## Matching a target transverse speed of sound within a set of crystals that contain germanium

Among 12 crystals that contain germanium, one with a transverse speed of sound within 0.1 km/s of 3.5 km/s is sought. Calculations are performed with MACE-MPA-0 in MACE 0.3.16 for a single candidate at a time.

The candidates and their mean nearest-neighbour distance, as known from earlier calculations, are given in the table below.

| candidate | structure | mean nearest-neighbour distance (Å) |
|---|---|---|
| Ge2Sn2TeSe3 | Cm | 2.778 |
| SiGe2SnO8 | Cmmm | 1.874 |
| Ge7C | Cm | 2.240 |
| Ti3GeN4O2 | P1 | 1.836 |
| Ge3Pb | Cm | 2.557 |
| NiIrGe | Amm2 | 2.380 |
| Ti2CoAuGe2 | Pmn2_1 | 2.509 |
| Mg2ZrGeO6 | R3 | 1.981 |
| Mg3Ge2O7 | Cmc2_1 | 1.938 |
| Si3GeC2S2O2 | P1 | 1.808 |
| LaNbSiGeO8 | I-4m2 | 1.810 |
| HfGeO4 | P4/nbm | 1.873 |

For crystals that contain germanium, earlier results indicate that the transverse speed of sound is mostly lower where the mean nearest-neighbour distance is larger. This trend is used to choose the next candidate.

The search begins with NiIrGe, which gives 1.9 km/s.

The value is below the target. A smaller mean nearest-neighbour distance is therefore sought, and HfGeO4 (1.873 Å) is calculated next, giving 3.1 km/s.

As the result falls short of the target, the next candidate should have a smaller mean nearest-neighbour distance. LaNbSiGeO8, at 1.810 Å, is chosen and yields 2.7 km/s.

The value obtained for LaNbSiGeO8 runs counter to the rule of thumb and lies further from the target. Other influences besides the mean nearest-neighbour distance are thus at work, and the search goes on. Since the result is too low, the search moves to a smaller mean nearest-neighbour distance. The candidate Si3GeC2S2O2, whose mean nearest-neighbour distance is 1.808 Å, gives 3.6 km/s.

The search among the crystals is therefore complete, with this crystal meeting the target of 3.5 km/s.